# The formation energy of Ge3N4 (Fd-3m) as a function of share of Ge replaced by Si: work so far

Using PBEsol in VASP 6.6.1, we search for the share of Ge replaced by Si that brings the formation energy of Ge3N4 (Fd-3m) to -1.18 eV/atom, accepting any result within 0.05 eV/atom. The available settings are 0, 33.3, 50, 83.3 and 100 %, and any answer must come from this list.

The first run, at 33.3 %, gives -0.41 eV/atom.

This is too high. A single run says nothing about which way the value moves, so we tried 83.3 % as well and got -0.97 eV/atom.

The direction was right, but the step was too short. At 100 %, further along, the result is -1.18 eV/atom.

This lies close enough to the target value of -1.18 eV/atom, so no further runs are needed.

For reference, all of these runs are collected in the following table in the order they were carried out.

| share replaced (%) | formation energy (eV/atom) |
|---|---|
| 33.3 | -0.41 |
| 83.3 | -0.97 |
| 100 | -1.18 |